Calculations with HSE06@PBE in GPAW 26.7.0, done one candidate at a time, are used to find which of 13 crystals of space group P2_1/c has a band gap of 2.217 eV within 0.100 eV. The geometries used here come from an earlier relaxation with PBE+D3(BJ). Each candidate's mean atomic mass, known beforehand, is given in the following table.

| candidate | mean atomic mass (u) |
|---|---|
| AsPS3 | 40.42 |
| ZrS2 | 51.78 |
| P2S3 | 31.63 |
| NaNbCl6 | 41.07 |
| As2S3 | 49.20 |
| InH3O3 | 23.69 |
| BiBr3 | 112.17 |
| ZrSe2 | 83.06 |
| LiAuI4 | 118.58 |
| AlH3O3 | 11.14 |
| Sn5O6 | 62.69 |
| SbOF | 52.25 |
| As2Se3 | 77.35 |

Within crystals of space group P2_1/c, earlier results link a higher mean atomic mass to a smaller band gap in most cases, which guides the choice of candidates.

For ZrSe2, the first candidate, the calculation gives 1.144 eV.

With the result too low, SbOF is chosen for its lower mean atomic mass of 52.25 u. It returns 3.989 eV.

On a straight line through the previous two results, the target falls at a mean atomic mass of about 71.44 u. Next is As2Se3 (77.35 u), giving 1.573 eV.

A straight line through the last two results puts the target at a mean atomic mass of about 70.66 u. Of the remaining candidates, Sn5O6 comes nearest (62.69 u) and gives 2.222 eV.

That value meets the target of 2.217 eV, so this crystal is the one looked for.